The objective is to find, among 15 crystals that contain tellurium, a crystal whose transverse speed of sound is 4.5 km/s within 0.1 km/s. Each candidate is calculated separately with PET-MAD-S 1.6 in UPET.

The mean atomic masses of the candidates are known beforehand and are tabulated below.

```json
[
  {"candidate": "MgHfCu2Te4 (I-4)", "mean atomic mass (u)": 105},
  {"candidate": "W2TeO9 (Cmmm)", "mean atomic mass (u)": 53},
  {"candidate": "ZnCdHgTe3 (P3m1)", "mean atomic mass (u)": 127},
  {"candidate": "Zn3Cd3Te4Se2 (Pm)", "mean atomic mass (u)": 100},
  {"candidate": "InTe (rock salt)", "mean atomic mass (u)": 121},
  {"candidate": "MoTeSe (Pmn2_1)", "mean atomic mass (u)": 101},
  {"candidate": "Cu2HgGeTe4 (Ama2)", "mean atomic mass (u)": 114},
  {"candidate": "Zn3CdTe4 (P-43m)", "mean atomic mass (u)": 102},
  {"candidate": "In2TeS2 (I4_1md)", "mean atomic mass (u)": 84},
  {"candidate": "Zn3CdTe2Se2 (Fmm2)", "mean atomic mass (u)": 90},
  {"candidate": "Hg4TeSe3 (Cm)", "mean atomic mass (u)": 146},
  {"candidate": "Sc4Te3Se (C2/m)", "mean atomic mass (u)": 80},
  {"candidate": "Cd2Hg6Te6SeS (R3m)", "mean atomic mass (u)": 144},
  {"candidate": "Ca4TeSe3 (Pm-3m)", "mean atomic mass (u)": 66},
  {"candidate": "Pb4TeSe2S (C2/m)", "mean atomic mass (u)": 143}
]
```

The selection relies on a trend seen in earlier results for crystals that contain tellurium: those with a higher mean atomic mass mostly have a lower transverse speed of sound.

For Pb4TeSe2S, the first candidate, the calculated transverse speed of sound is 1.7 km/s. The result lies below the target, so W2TeO9 is taken next because of its lower mean atomic mass of 53 u. It gives 4.4 km/s. The search is therefore complete, with this crystal as the result after two runs.